At which pressure does the lattice parameter c of VB2 (P6/mmm) reach 2.99 Å, within 0.01 Å? This was determined by r2SCAN calculations in VASP. Only the following settings can be computed: 0, 5, 10 and 15 GPa.

A first calculation at 10 GPa gives a value of 2.97 Å.

So far the value is too low. It is known that pressure usually shortens the lattice parameters. The search therefore continues with 5 GPa, and the result is 2.99 Å.

This agrees with the target of 2.99 Å within the tolerance, and the search ends after two runs.